### AlGa5P6 (Pm): adjusting the share of Ga replaced by In to set the estimated Vickers hardness

The task is to find the share of Ga replaced by In that gives AlGa5P6 (Pm) an estimated Vickers hardness of 5.3 GPa within 0.1 GPa. Each run is a PET-OMat-S calculation in UPET. Runs are restricted to the following settings: 40, 60, 80 and 100 %.

Starting at 100 %, the result is 5.0 GPa.

The opening run was at the limit of the settings and gave too low a value. All other settings are therefore on the same side, and 80 % came next. It returned 5.3 GPa. The value is acceptably close to 5.3 GPa, so no further runs are needed.